Screening crystals with the wurtzite structure for a prescribed band gap

This search goes through 11 crystals with the wurtzite structure to find a band gap of 2.3 eV within 0.1 eV. The calculations use r2SCANh in VASP, one candidate at a time. All crystal structures had previously been relaxed using PBEsol.

The mean atomic mass of each candidate is already known and is listed below.

| candidate | mean atomic mass (u) |
|---|---|
| MgTe | 76.0 |
| CdS | 72.2 |
| InAs | 94.9 |
| AlSb | 74.4 |
| AlAs | 51.0 |
| AlP | 29.0 |
| SiSn | 73.4 |
| SiGe | 50.4 |
| ZnO | 40.7 |
| AlN | 20.5 |
| InP | 72.9 |

Earlier results for crystals with the wurtzite structure show that those with a higher mean atomic mass mostly have a smaller band gap. This guides the choice among the candidates.

The search starts with AlAs, which gives 2.6 eV. Too high a result calls for a higher mean atomic mass. The candidate CdS, at 72.2 u, gives 2.3 eV. This value is within the tolerance. The search ends with this crystal, after two runs.